My aim was to find a crystal among 13 nitrogen-doped crystals with a maximum gap near the Fermi level of 1.185 eV, allowing a deviation of 0.100 eV. Each candidate was calculated separately with PBEsol in the unnamed plane-wave code. The table below lists the change in volume per atom of each candidate, taken from earlier calculations.

| candidate | crystal structure | defect | change in volume (%) |
|---|---|---|---|
| La2Si2O7 | P2_1/m | N-doped, cell of 44 atoms | 0.89 |
| Si2CO6 | C2 | N-doped, cell of 54 atoms | 1.26 |
| GdTaO4 | C2/c | N-doped, cell of 24 atoms | 0.72 |
| ScInCu2O4 | C2/m | N-doped, −0.75% biaxial strain in the (001) plane, cell of 32 atoms | 0.20 |
| Zn4SiSnO8 | F-43m | N-doped, cell of 56 atoms | 0.01 |
| Li2MnO3 | C2/m | N-doped, cell of 36 atoms | 0.36 |
| Zn6TeSe3S2 | P2 | N-doped, cell of 24 atoms | -5.43 |
| Mg3ZnO4 | R-3m | N-doped, cell of 32 atoms | 0.43 |
| Y2TaNbO8 | P1 | N-doped, cell of 24 atoms | 1.10 |
| La2O3 | C2/m | N-doped, −4.5% biaxial strain in the (11-20) plane, cell of 25 atoms | 0.73 |
| MgO | rock salt | N-doped, cell of 32 atoms | 0.97 |
| KNaTa2O6 | P4/mmm | N-doped, cell of 40 atoms | 0.42 |
| ZnGa2S4 | I-4 | N-doped, cell of 35 atoms | -1.81 |

Since earlier results for nitrogen-doped crystals show that a larger change in volume per atom mostly means a larger maximum gap near the Fermi level, I used the change in volume per atom to decide where to look next. I began the search with N-doped Li2MnO3 and obtained 0.774 eV. This was too low, so I chose a crystal with a larger change in volume per atom next: N-doped Y2TaNbO8, whose change in volume per atom is 1.10 %. It gave 1.996 eV. I drew a straight line through my last two results, which reaches the target at a change in volume per atom of roughly 0.61 %. I therefore chose N-doped GdTaO4, whose change in volume per atom is 0.72 %, and got 2.322 eV. The result for N-doped GdTaO4 moved away from the target, against the rule of thumb, so the change in volume per atom is clearly not all that matters. I continued the search anyway. To bring the result down, I went to N-doped KNaTa2O6, which has a smaller change in volume per atom (0.42 %). Its result was 1.224 eV. So this is the crystal I was searching for, and I stopped at this point.